Among 12 crystals of space group Pm, we looked for a mean nearest-neighbour distance of 2.7950 Å to within 0.0100 Å, calculating one candidate at a time with Stillinger-Weber in LAMMPS 22 Jul 2025.

Each candidate's mean atomic mass was available before the search:

| candidate | mean atomic mass (u) |
|---|---|
| Cd2Hg2Te3Se | 136 |
| Cd5Hg3Te8 | 137 |
| Cd3Hg3Te4S2 | 126 |
| Zn3CdTe4 | 102 |
| Zn3CdTe3S | 90 |
| Zn3CdSe4 | 78 |
| Zn4CdHgS6 | 64 |
| Cd2Hg2TeSe3 | 124 |
| Zn3CdS4 | 55 |
| Zn5Hg3S8 | 74 |
| Zn2Cd2Se3S | 78 |
| Zn5HgSe6 | 83 |

Earlier results had shown that, for crystals of space group Pm, the mean atomic mass and mean nearest-neighbour distance mostly rise together, a higher mean atomic mass going with a larger mean nearest-neighbour distance. This informed the choice.

1. We started with Zn5Hg3S8, which gave 2.3764 Å.
2. Too low. The next candidate, Cd2Hg2Te3Se, had a higher mean atomic mass of 136 u and came out at 2.7180 Å.
3. Since the result was too low, we chose Cd5Hg3Te8, with a higher mean atomic mass (137 u). Its result was 2.8007 Å.

It was within the tolerance, so this crystal was the one sought and the search stopped.